### Searching crystals that contain silicon for a chosen minimum direct gap

Among 13 crystals that contain silicon, we look for one with a minimum direct gap of 2.92 eV, within 0.20 eV. We calculate candidates one by one with r2SCAN in VASP 6.6.1. Before these calculations, we relax the crystal structures with PBEsol.

The mean atomic mass is known for all candidates. The table collects it.

| candidate | structure | mean atomic mass (u) |
|---|---|---|
| Cr2WSi6 | C222 | 50.7 |
| BaHg2Si2S7 | Pc | 68.3 |
| NbAlSi2O8 | I-4m2 | 25.3 |
| Si5Ge3 | P-43m | 44.8 |
| TiPtSi | half-Heusler | 90.3 |
| LiSiBO4 | I-4 | 15.7 |
| Si3SnO8 | C2/m | 27.6 |
| SiGe7 | P3m1 | 67.1 |
| SnSiO4 | P6_3mc | 35.1 |
| Si4SnC5 | R3m | 29.1 |
| SiGeO4 | P6_3mc | 27.5 |
| Si5GeSnC5 | Cm | 32.7 |
| SiGe5C6 | P31m | 38.6 |

The choice follows a trend seen in earlier results for crystals that contain silicon. Those with a higher mean atomic mass mostly have a smaller minimum direct gap. We start with Si3SnO8, whose minimum direct gap comes out at 4.15 eV. The value is too high. Next comes SiGe5C6, whose mean atomic mass of 38.6 u is higher, and it gives 0.83 eV. The last two results, on a straight line, place the target at a mean atomic mass near 31.7 u. Si5GeSnC5 lies closest with 32.7 u and gives 0.41 eV. The result for Si5GeSnC5 moves away from the target, against the rule of thumb, so the mean atomic mass does not decide everything. Since the value lies below the target, we move to a lower mean atomic mass and take Si4SnC5, at 29.1 u. It yields 3.01 eV. This crystal meets the requirement, and we end the search.